I used PBE in CP2K to find which of 8 crystals of space group Amm2 reaches a maximum zone-centre phonon frequency without LO shift of 358.0 cm⁻¹. The tolerance was 20.0 cm⁻¹, and each run covered one candidate. Below is the mean atomic mass of each candidate, known before the search.

```
candidate  mean atomic mass (u)
GeSnO3                    47.87
Al4BiP3                   51.23
Ge7Pb                     89.45
Si2Sn3C3                  56.04
ZrSiGe2                   66.14
BaSrZr2O6                 50.34
Ga4Bi3As                 122.59
Al4As3P                   45.46
```

Earlier results tell us something about crystals of space group Amm2. When the mean atomic mass is higher, the maximum zone-centre phonon frequency without LO shift is mostly lower. I relied on that. The first candidate is Si2Sn3C3. Its maximum zone-centre phonon frequency without LO shift comes out as 1128.7 cm⁻¹. The result is above the target. I moved to a crystal with a higher mean atomic mass, Ga4Bi3As with 122.59 u. It comes out at 216.6 cm⁻¹. The result is below the target. I moved to a crystal with a lower mean atomic mass, Ge7Pb with 89.45 u. It comes out at 254.8 cm⁻¹. That is too low. So the next candidate has a lower mean atomic mass: ZrSiGe2, at 66.14 u. It gives 317.0 cm⁻¹. The short answer is that the search found nothing. In total it took four runs. Based on what we computed and on the search rule, the mean atomic mass we need lies between 56.04 u and 66.14 u. I went through the candidates we had not tried yet. None of them has a mean atomic mass in that range. The best we got was 317.0 cm⁻¹, for ZrSiGe2.